The strain normal to the plane of CoSO4 (Cmcm) depends on the biaxial strain in the (100) plane. The aim is a value of 0.702 %, within 0.100 %. The runs use SevenNet-0 in SevenNet. Calculations are available only at -2.4, -1.2, +1.2 and +2.4 %.

The starting point is +1.2 %. There the value is -0.707 %.

A result that is too low calls for a change of setting. The change is chosen because a crystal that is stretched in a plane usually gets thinner across it. -1.2 % is taken next. It yields 0.724 %.

The tolerance is met. The search took two runs in total.